Among 10 films with (110) faces, which one has an ionisation energy of 9.08 eV, within 0.20 eV? We calculate the ionisation energy one candidate at a time with HSE06@PBE in GPAW. The geometries used here come from an earlier relaxation with PBE. Here is the band gap for each candidate, taken from earlier calculations:

| candidate | crystal structure | film | band gap (eV) |
|---|---|---|---|
| NbBO4(110) | I4_1/amd | 6.7 Å | 4.7 |
| Ca3BN3(110) | P4/mmm | 7.6 Å | 1.9 |
| LiAgF2(110) | I-42d | 9.2 Å | 3.6 |
| InAgS2(110) | I-42d | 6.3 Å | 2.5 |
| MgZnTe2(110) | Pmc2_1 | 11.6 Å | 2.7 |
| Na2Te(110) | antifluorite | 7.8 Å | 2.6 |
| YN(110) | rock salt | 6.9 Å | 1.9 |
| Zn2TeSe(110) | – | 9 Å, Se at the surface | 2.1 |
| SnO2(110) | I-42d | 6.2 Å | 3.2 |
| Ga2InP3(110) | Cmc2_1 | 7.8 Å | 2.4 |

So, going by earlier results for films with (110) faces, a larger band gap mostly means a higher ionisation energy, and that is how the candidate is chosen.

First up is Ga2InP3(110), which gives 5.86 eV. We're below the target, so we pick LiAgF2(110), whose band gap of 3.6 eV is larger. That gives 7.78 eV. The linear estimate from the last two results is a band gap of about 4.4 eV. Of those left, NbBO4(110) is nearest, with 4.7 eV, and it comes out at 9.09 eV. That matches the target of 9.08 eV, so this is the crystal the search was after.